For Al2Ga2InAs5 (I-4m2), which biaxial strain in the (001) plane brings the density to 4.689 g/cm³? We accept a result within 0.009 g/cm³. Calculations are done with PBEsol, using Quantum ESPRESSO 7.5. The available settings are 0, +1, +2 and +3 %. No other values can be run.

The first run is at 0 %. It gives 4.759 g/cm³. We try +2 % next, because the value is too high and stretching a crystal usually lowers its density. The run gives 4.670 g/cm³.

The target lies between the results at 0 % and +2 %. So the next run is at +1 %, between the two. It gives 4.713 g/cm³. The neighbours +1 % and +2 % enclose the target of 4.689 g/cm³. Still, neither result is within the tolerance. The best available setting is +2 %, with 4.670 g/cm³. A linear estimate places the target at roughly +1.6 %.